We search 11 crystals that contain germanium for a band gap of 5.73 eV, allowing 0.10 eV. The candidates are calculated one after another with PBE0, using the unnamed plane-wave code. The geometry of each crystal was taken from a previous relaxation with PBE.

For all candidates, the mean atomic mass is known in advance:

```
candidate  structure  mean atomic mass (u)
HfGeO4         P-4m2                 52.52
TiGeO3          P4mm                 33.70
SiGeO4          Cmmm                 27.45
MgGeO3          C2/m                 28.99
Hf5GeN8           Pm                 76.94
Si4GeC5         P3m1                 24.50
GeSn5N8           Pm                 55.59
GeC           P6_3mc                 42.32
TiGeO4          Cmmm                 30.75
Na4SiGeO6         Cm                 24.06
TaAlGe2O6     P4/mmm                 44.92
```

Earlier results for crystals that contain germanium show that those with a higher mean atomic mass mostly have a smaller band gap. This guides the choice. The first candidate is Si4GeC5, with a band gap of 3.02 eV. Since the value is too low, we choose Na4SiGeO6, whose mean atomic mass is lower, at 24.06 u. Its result is 5.70 eV. This crystal meets the target of 5.73 eV within the tolerance, so it is the one we wanted.